Problem: which of 12 crystals that contain titanium has a density of 6.732 g/cm³, within 0.300 g/cm³? The density is calculated with PBEsol in VASP, one candidate at a time.

The table gives the known mean atomic mass of the candidates:

| candidate | mean atomic mass (u) |
|---|---|
| TiWO5 (I4mm) | 45 |
| ZrTi4N5 (I4/m) | 35 |
| Ti2VCrC4 (C2/m) | 31 |
| Hf2TiVN4 (P4mm) | 64 |
| Hf3TiC3N (R3m) | 79 |
| TiS2 (Fd-3m) | 37 |
| TiCrCN (R3m) | 31 |
| ZrHfTi2NbN5 (Imm2) | 53 |
| Ti2NbN3 (I4/mmm) | 38 |
| HfTiSi6O16 (C2) | 27 |
| Ti2N (CdI2 type) | 37 |
| Ti2MnPbO6 (P4/mmm) | 45 |

For crystals that contain titanium, earlier results suggest that a higher mean atomic mass mostly comes with a higher density. The candidates are picked with this in mind.

The first candidate is ZrTi4N5, with a density of 5.935 g/cm³. Below the target: a higher mean atomic mass is needed, and Ti2NbN3, at 38 u, gives 6.550 g/cm³. Match found. The search is complete after two runs.